# Finding the biaxial strain in the (100) plane that gives Al2In4SbAs5 (Cm) a set in-plane stress

For Al2In4SbAs5 (Cm), the biaxial strain in the (100) plane that gives an in-plane stress of 0.93 GPa, within 0.20 GPa, is sought with PET-OMAD-S calculations in UPET 0.3.1. Only the settings -2, -1, +1 and +2 % are available for runs.

A first calculation at +2 % yields 2.05 GPa.

It is known that more stretching needs more tensile stress. With the current value too high, the next setting is +1 %, giving 1.04 GPa. That is close enough to 0.93 GPa, within tolerance, so no further run is made.